Solution: choosing the biaxial strain in the (001) plane that gives Hf3Ni2Si3 (Cmcm) its wanted density

Sought is the biaxial strain in the (001) plane that brings the density of Hf3Ni2Si3 (Cmcm) to 10.42 g/cm³, to within 0.02 g/cm³, as calculated with PET-OMat-S in UPET 0.3.1. Only the following settings are available: -3, -2, -1 and 0 %.

Starting at -2 %, the result is 10.28 g/cm³. So far the result is too low, and stretching a crystal usually lowers its density. This points to -3 % as the next setting. It gives 10.41 g/cm³. Since this lies within the tolerance of the target value, no further runs are needed.